This search looks for the strain along [010] under uniaxial stress that gives Al2Ga3InN6 (Pm) a minimum direct gap of 1.478 eV ± 0.005 eV. The runs are made with PBEsol in VASP. The available settings are limited to -1, 0, +1 and +2 %.

The search starts at 0 %. The result is 1.447 eV. The value is too low. A single run gives no direction, so the next try is at -1 %. The result is 1.409 eV.

A straight line through the last two runs reaches the target near +0.8 %. The nearest available setting is +1 %, which gives 1.480 eV. This is within the tolerance of the target. The search ends with three runs in total.

Below is every run from this search, earliest first.

```
strain (%)	minimum direct gap (eV)
0	1.447
-1	1.409
1	1.480
```